**Finding the shear strain between [110] and [001] at which BaSrHf2O6 (P4/mmm) reaches a given band gap**

At which shear strain between [110] and [001] does the band gap of BaSrHf2O6 (P4/mmm) reach 4.01 eV, within 0.01 eV? Calculations with r2SCAN in VASP answer this. The possible settings are 0, +1.5, +3 and +4.5 %, and no others.

The run at 0 % comes first and gives 4.25 eV. With the first run at an extreme setting and its value too high, the search can only continue to one side. +3 % gives 4.10 eV. A straight line through the last two runs reaches the target near +4.8 %. The nearest available setting, +4.5 %, gives 4.01 eV. That matches 4.01 eV within tolerance, so the search stops here, after three runs.